## Which of the crystals that contain hafnium meets a target formation energy

Here the question is which of 14 crystals that contain hafnium reaches a formation energy of -1.6241 eV/atom, within 0.0400 eV/atom. We answer it by calculating one candidate after another with r2SCAN+D3(BJ) in VASP 6.6.1. The known mean atomic mass of the candidates is collected in the following table.

```
candidate      structure  mean atomic mass (u)
HfPtTe2Se2          P2/m                131.12
ZrHf3Se3S5            Cm                 85.33
Hf3TeSe5            P3m1                117.55
Hf3Se5S               Cm                106.93
HfSnCl8               P2                 58.08
Hf2TeSeS2            P-1                104.61
ZrHf3Te5Se3           Cm                125.13
HfPt2TeSe3S2          Cm                110.81
ZrHf2Te2Se2S2         C2                102.83
Zr2HfTaSe8          P2/m                 97.80
ZrHfCl8              P-1                 55.33
HfSnTe4             P2/m                134.60
HfPtS4              P3m1                 83.64
Hf2PtTe2Se4         P3m1                124.79
```

Earlier results indicate that, within crystals that contain hafnium, the formation energy is mostly higher where the mean atomic mass is higher. This trend guides the selection. First in line is HfPtTe2Se2, with a calculated formation energy of -0.7783 eV/atom. To bring the result down, the next candidate is HfPtS4, whose mean atomic mass of 83.64 u is lower. It gives -1.1913 eV/atom. Since the value is too high, the search moves to HfSnCl8, whose mean atomic mass is lower at 58.08 u. Its result is -1.6476 eV/atom. This meets the target of -1.6241 eV/atom, so this crystal is the one sought.